**Selecting among crystals of three elements by density**

To find which of 10 crystals of three elements has a density of 3.29 g/cm³ within 0.20 g/cm³, candidates are calculated singly with PET-OMat-S in UPET 0.3.1.

Known values of the mean atomic mass for all candidates are given below.

| candidate | mean atomic mass (u) |
|---|---|
| Mg10InPb (P-62m) | 47.09 |
| AlGa5N6 (Pm) | 38.30 |
| Ni2CuSn (P4/mmm) | 74.91 |
| SiGe3O8 (C2) | 31.16 |
| Cu7AgO4 (C2/m) | 51.39 |
| CoCu4Ag3 (Pmm2) | 79.59 |
| CoIrW6 (Pm-3) | 169.27 |
| Zn2TeSe (R3m) | 84.33 |
| Cr3GeO8 (Pmmm) | 29.72 |
| Mg3CdO4 (Pm-3m) | 31.17 |

Earlier data on crystals of three elements show that the density is mostly higher where the mean atomic mass is higher. This holds for crystals of three elements and directs the search.

Zn2TeSe comes first and gives a density of 5.27 g/cm³. The result exceeds the target. Cu7AgO4, whose mean atomic mass is lower at 51.39 u, follows and gives 6.20 g/cm³. Against expectation, Cu7AgO4 gives a value further from the target. The mean atomic mass is not the whole story, and further candidates follow. Since the value is above the target, SiGe3O8 is chosen for its lower mean atomic mass of 31.16 u. Its result is 3.33 g/cm³. The search ends with this crystal, which meets the target of 3.29 g/cm³ after three runs.